We search 10 crystals of space group P2/m that contain selenium for a formation energy of -0.7913 eV/atom, allowing a tolerance of 0.0200 eV/atom. Each candidate is treated individually with VASP 6.6.1 at the rVV10 level.

The candidates and their known mean atomic mass are listed as follows.

```
candidate     mean atomic mass (u)
Ge2Sn4Te3Se3                103.32
IrMoSe4                     100.68
PtSnSe4                     104.95
TaPtSe4                     115.32
HfPtTe2Se2                  131.12
Zr2MoSnSe8                   85.74
TiPt3Se4S4                   89.77
TiPtSe4                      93.14
IrOsSe4                     116.39
TiIrSe4                      92.66
```

As earlier results for crystals of space group P2/m that contain selenium show, candidates whose mean atomic mass is higher usually have a formation energy that is higher as well. The search is steered by this trend.

The search starts with IrOsSe4, which gives -0.0661 eV/atom. The result being too high, the search proceeds to Zr2MoSnSe8, whose mean atomic mass of 85.74 u is lower. It returns -0.7815 eV/atom. Its result meets the target of -0.7913 eV/atom, so this is the crystal that was looked for.